### Formation energy of crystals of space group P4/mmm: search for a target value

Among 11 crystals of space group P4/mmm, one with a formation energy of -0.509 eV/atom (tolerance 0.070 eV/atom) is sought. Each candidate is calculated in turn at the PBE level in VASP 6.6.1. Values of mean nearest-neighbour distance for each candidate, from earlier calculations, are listed below.

| candidate | mean nearest-neighbour distance (Å) |
|---|---|
| ZnPbS2 | 2.80 |
| Ga2Ru | 2.56 |
| TlHF2 | 2.06 |
| MnCuHg2 | 2.83 |
| Al2NiRu | 2.56 |
| Mg2CdPCl3 | 2.62 |
| Al2PtRh | 2.63 |
| ZrHfGe2O6 | 2.22 |
| ZnPt | 2.69 |
| Ba3Zr2TaO9 | 2.26 |
| Sr2LaBiO6 | 2.37 |

Among crystals of space group P4/mmm, a larger mean nearest-neighbour distance has mostly been found together with a higher formation energy in earlier results. This trend is used to select candidates.

First run: Mg2CdPCl3, with a formation energy of -1.135 eV/atom. Too low. Moving to a larger mean nearest-neighbour distance, the next run is ZnPbS2 (mean nearest-neighbour distance 2.80 Å), with a result of -0.319 eV/atom. Fitting a straight line to the last two points, the target corresponds to a mean nearest-neighbour distance near 2.76 Å. ZnPt, at 2.69 Å, is the nearest candidate left and yields -0.550 eV/atom. The result matches the target, which identifies this crystal as the one sought and ends the search.